Matching a desired band gap within a set of crystals that contain sulfur

Suppose we need a crystal with a band gap of 0.8 eV, within 0.1 eV, from a set of 12 crystals that contain sulfur. Calculations with PBE+D3(BJ) in GPAW are done for one candidate after another. The geometries used here come from an earlier relaxation with r2SCAN. The following table gives the known mean atomic mass for every candidate.

```
candidate	mean atomic mass (u)
ZnHgSeS (P4/mmm)	94
SiGeS4 (I-4)	38
SiGeSO3 (P1)	30
MgZnSeS (P4/mmm)	50
GeS2O6 (P2_1/c)	26
Mg3Zn3Cd2S8 (Cmm2)	47
AgGaS2 (I-42d)	60
Cd4TeSe2S (Cm)	96
Zn4Se3S (Cc)	66
SiGeS2O2 (C2)	33
ZnS (P3m1)	49
Hg3TeSeS (Imm2)	140
```

For crystals that contain sulfur, a higher mean atomic mass mostly goes with a smaller band gap, as earlier results show. We use this to choose among the candidates. The search opens with ZnS, whose band gap is 2.2 eV. This is too high, so we turn to a crystal with a higher mean atomic mass: ZnHgSeS, with 94 u. It gives 0.0 eV. A straight line through the last two results puts the target at a mean atomic mass of about 78 u. Of the remaining candidates, Zn4Se3S comes nearest with 66 u, and it gives 1.4 eV. Here the search comes to an end without success. According to the guiding rule and the values computed so far, the wanted crystal should have a mean atomic mass from 66 u to 94 u, but no untried candidate lies in that range. The nearest result was that of Zn4Se3S, 1.4 eV.